This memo sets out a search among 12 crystals that contain cobalt for a density of states near the Fermi level of 1.0 states/eV per atom within 0.1 states/eV per atom, calculating one candidate at a time with PBEsol in CP2K. The crystal structures were relaxed beforehand with PBE.

The mean atomic mass of each candidate is already known and is listed below.

| candidate | mean atomic mass (u) |
|---|---|
| ScCo2CuS4 (P4/mmm) | 44 |
| Co2AgSn (Heusler) | 86 |
| ZrCo3B2 (P6/mmm) | 48 |
| CoNi3Si2 (P-3m1) | 49 |
| Co2NiSi6 (P-3m1) | 38 |
| NbCo3 (P6_3/mmc) | 67 |
| CrCoSi2 (P2_1) | 42 |
| Ga3CoCu (P3m1) | 66 |
| Al4Co3Rh (Im-3m) | 48 |
| Fe7Co (P2/m) | 56 |
| V3Co2NiSi3 (P3m1) | 46 |
| CoCuPt2 (P-6m2) | 128 |

For crystals that contain cobalt, previous results indicate that the density of states near the Fermi level is mostly higher where the mean atomic mass is higher. The choice of the next candidate follows this trend. Starting with ZrCo3B2, the density of states near the Fermi level comes out at 0.5 states/eV per atom. Next comes Co2AgSn, chosen for its higher mean atomic mass of 86 u because the last result was too low, and it yields 1.4 states/eV per atom. From the last two results, a linear estimate puts the target at a mean atomic mass of roughly 69 u. Among those left, NbCo3 is nearest with 67 u. It yielded 1.0 states/eV per atom. The result lies within tolerance of the target of 1.0 states/eV per atom, so the search closes with this crystal.